Calculations with PBEsol in ABINIT are used to find at which biaxial strain in the (001) plane the volume per atom of HfTiO4 (F-43m) equals 26.79 Å³, within 0.01 Å³. Calculations are available only at -0.5, 0, +0.5 and +1 %.

Starting at +1 %, the result is 26.82 Å³.

So far the value is too high. It is known that stretching a crystal usually gives it more volume, and this points to 0 % as the next setting. The calculation there gives 26.71 Å³.

Drawing a straight line through the last two results puts the target near +0.73 %. The run is made at +0.5 %, the nearest available setting, and gives 26.77 Å³.

Neither +0.5 % nor +1 % gives a result within the tolerance, even though they are neighbours and the target of 26.79 Å³ lies between their results. The closer one is +0.5 %, at 26.77 Å³. A straight-line estimate puts the target at about +0.70 %.